## Screening of crystals with the fluorite structure for a target volume per atom

The question addressed is which of 14 crystals with the fluorite structure has a volume per atom of 16.588 Å³, within 0.900 Å³. The volume per atom is calculated one candidate at a time with PBEsol in VASP. The mean atomic mass of each candidate is already known and is listed below.

\begin{tabular}{lr}
\hline
candidate & mean atomic mass (u) \\
\hline
BaCl2 & 69 \\
PtGe2 & 113 \\
CrSi2 & 36 \\
EuH2 & 51 \\
CO2 & 15 \\
NiAs2 & 70 \\
GeO2 & 35 \\
CuRu2 & 89 \\
NiSi2 & 38 \\
TaSi2 & 79 \\
SrI2 & 114 \\
CaBr2 & 67 \\
HfSe2 & 112 \\
EuF2 & 63 \\
\hline
\end{tabular}

In choosing candidates, use is made of earlier results for crystals with the fluorite structure, in which a larger volume per atom was mostly found where the mean atomic mass was higher.

1. A first calculation was made for CrSi2, giving 14.608 Å³.
2. The value is too low. The search moves to a higher mean atomic mass. For NiSi2, with 38 u, the result is 13.051 Å³.
3. The result for NiSi2 moved away from the target, against the rule of thumb, so the mean atomic mass is evidently not all that counts. The search was continued. To bring the result up, a candidate with a higher mean atomic mass is needed. The next calculation is for EuH2, with a mean atomic mass of 51 u, and gives 13.656 Å³.
4. A straight line through the last two results puts the target at a mean atomic mass of about 114 u. Of the remaining candidates, SrI2 comes nearest (114 u), and it gave 41.208 Å³.
5. According to a straight line through the last two results, a mean atomic mass of about 58 u is needed. The nearest remaining candidate, EuF2 (63 u), gave 15.848 Å³.

The target of 16.588 Å³ is met by this crystal, so the search is ended here.